**Biaxial strain in the (001) plane required for a given mean nearest-neighbour distance of CoNi3Si8 (Pm-3m)**

At which biaxial strain in the (001) plane does the mean nearest-neighbour distance of CoNi3Si8 (Pm-3m) equal 2.3254 Å, within 0.0005 Å? PBE calculations in VASP 6.6.1 are used to answer this. Runs are available at -0.5, 0, +0.5 and +1 % and at no intermediate or further settings.

The first run, at 0 %, gives 2.3290 Å. The result so far is too high. Since stretching a crystal usually moves its atoms apart, the next run used −0.5 %, which gave 2.3257 Å. This is sufficiently close to the target of 2.3254 Å, so the search ends after two runs.